Which of the point defects in crystals that contain selenium comes closest to a target maximum gap near the Fermi level?

Among 11 point defects in crystals that contain selenium, one with a maximum gap near the Fermi level of 0.68 eV, within 0.04 eV, is to be found. Candidates are calculated one by one with PBE in SIESTA. We start from known values. The distance to the site's neighbours of each candidate has been calculated before, and the table shows the results.

| candidate | crystal structure | defect | mean distance to neighbours (Å) |
|---|---|---|---|
| MgPbSeS | R3m | P-doped, cell of 28 atoms | 2.75 |
| PbSe | I4/mmm | 6.25% Au, +1% biaxial strain in the (001) plane | 2.95 |
| Zn2SeS | P-4m2 | Cl-doped, +3% biaxial strain in the (001) plane, cell of 32 atoms | 2.65 |
| MgZn4Se2S3 | R3m | 16.7% Cl | 2.73 |
| Na2Ag2TeSe | P4mm | Br-doped, cell of 24 atoms | 3.24 |
| ZnCd3Se2S2 | Pm | 16.7% In, +1.2% biaxial strain in the (001) plane | 2.68 |
| Pb2SeS | P4/nmm | 12.5% P | 2.98 |
| MgZnSe2 | P6_3mc | 25% Cu | 2.47 |
| TiGeSn2Se8 | P-4 | In-doped, cell of 24 atoms | 2.65 |
| ZnCd3Se4 | P-43m | Ga-doped, cell of 32 atoms | 2.55 |
| Zn3CdSeS3 | P3m1 | Al-doped, +3% biaxial strain in the (0001) plane, cell of 32 atoms | 2.38 |

We can be guided by a trend seen before in point defects in crystals that contain selenium: those with a larger distance to the site's neighbours mostly have a smaller maximum gap near the Fermi level. For the first candidate, Br-doped Na2Ag2TeSe, we obtain a maximum gap near the Fermi level of 0.32 eV. This is too low, so we turn to a crystal with a smaller distance to the site's neighbours: Pb2SeS with 12.5% P, with 2.98 Å. It gives 0.33 eV. Too low. We therefore choose P-doped MgPbSeS, whose distance to the site's neighbours is smaller (2.75 Å), and find 0.87 eV. Too high. We therefore choose PbSe with 6.25% Au, whose distance to the site's neighbours is larger (2.95 Å), and find 0.48 eV. At this point the search stops without a match. From the results so far and the rule that guided the search, the crystal we want should have a distance to the site's neighbours between 2.75 Å and 2.95 Å, yet none of the untried candidates falls in that range. The closest result came from P-doped MgPbSeS, with 0.87 eV.